**Finding a crystal with a chosen maximum zone-centre phonon frequency without LO shift among crystals of space group P4/mmm**

Aim: a crystal among 9 crystals of space group P4/mmm with a maximum zone-centre phonon frequency without LO shift of 753.2 cm⁻¹, within 10.0 cm⁻¹. Method: SevenNet-0 in SevenNet 0.13.0, one candidate at a time. Before starting, I collect the known mean nearest-neighbour distance of each candidate from earlier calculations in a table.

```
candidate  mean nearest-neighbour distance (Å)
Al2CoIr                                   2.52
BeFeNi2                                   2.34
Mn5Ni4Pt                                  2.54
RbNaMgF4                                  2.21
Ca2FeSbO6                                 2.09
Pb2SeS                                    3.06
ZrInCN                                    2.33
HfVGe2                                    2.62
HfTiCO                                    2.21
```

I guide the choice by a trend seen in earlier results for crystals of space group P4/mmm: those with a larger mean nearest-neighbour distance mostly have a lower maximum zone-centre phonon frequency without LO shift. For the first candidate, Pb2SeS, the result is 69.3 cm⁻¹. The last value is too low. I continue with Ca2FeSbO6, whose mean nearest-neighbour distance of 2.09 Å is smaller, and get 748.9 cm⁻¹. That matches the target of 753.2 cm⁻¹ within the tolerance, and I stop after two runs.